## Matching a target volume per atom within crystals that contain zinc

The question is which of 14 crystals that contain zinc reaches a volume per atom of 19.565 Å³, within 0.800 Å³. Each candidate is calculated in turn, with PBEsol in VASP.

Known mean atomic mass of the candidates:

| candidate | mean atomic mass (u) |
|---|---|
| Sc2ZnSiO6 (P-6m2) | 27.9 |
| ZnAl3Rh4 (Im-3m) | 69.7 |
| MgZnNi4O8 (I-4) | 32.3 |
| Zn2Hg2Te3Se (Pm) | 124.2 |
| ZnCu2SiS4 (I-4) | 43.6 |
| ZnFeO2 (C2/m) | 38.3 |
| MgZn6CdO8 (Cm) | 41.1 |
| Zn3WN4 (Pmc2_1) | 54.5 |
| CsZnBi (P4/nmm) | 135.8 |
| ZnHg3 (I4/mmm) | 166.8 |
| MgZn3Cl8 (P1) | 42.0 |
| ZnCoTe2 (R-3m) | 94.9 |
| Zn5AlAgSn (R3m) | 72.6 |
| Zn13Cr (C2/m) | 64.4 |

Earlier data on crystals that contain zinc: mean atomic mass and volume per atom mostly rise together. So a higher mean atomic mass points to a larger volume per atom. This guides the selection.

First candidate: ZnCu2SiS4. Its volume per atom comes out at 17.586 Å³. Too low. So the next candidate has a higher mean atomic mass. This is Zn3WN4, at 54.5 u. Result: 12.447 Å³. This step went away from the target, although the rule of thumb said otherwise. So the mean atomic mass does not explain everything. Zn3WN4 is set aside, and the search continues. As the last result is too low, ZnCoTe2, with a higher mean atomic mass (94.9 u), was calculated next and gave 20.113 Å³. This crystal is the one sought. The search ends.